The aim is to find, among 12 crystals of space group P4mm, a crystal whose maximum zone-centre phonon frequency without LO shift is 715.7 cm⁻¹ within 20.0 cm⁻¹. We calculate one candidate after another, using MACE-MPA-0+D3(BJ) in MACE. Before starting, we gather the volumes per atom of the candidates from earlier calculations, as shown in the table below.

| candidate | volume per atom (Å³) |
|---|---|
| LiBiO2 | 14.37 |
| BaCaTi2O6 | 12.41 |
| Ag2ICl | 24.92 |
| Cu2ICl | 21.37 |
| CaZr3Pb2O9 | 14.77 |
| SrCaZr2O6 | 14.63 |
| CaSn3Pb2O9 | 13.74 |
| ZnSn3O4 | 17.18 |
| ZnSnO2 | 16.50 |
| Au2ICl | 25.16 |
| MgHfO3 | 13.88 |
| Ca2TaGaN4 | 13.76 |

Among crystals of space group P4mm, a larger volume per atom has mostly gone together with a lower maximum zone-centre phonon frequency without LO shift in earlier results. This helps us decide which candidate to try.

We start with ZnSnO2, which gives 532.1 cm⁻¹. Too low, so we move to a smaller volume per atom and try CaSn3Pb2O9 (13.74 Å³). Its result is 720.9 cm⁻¹. This is the crystal we were looking for, and the search ends here.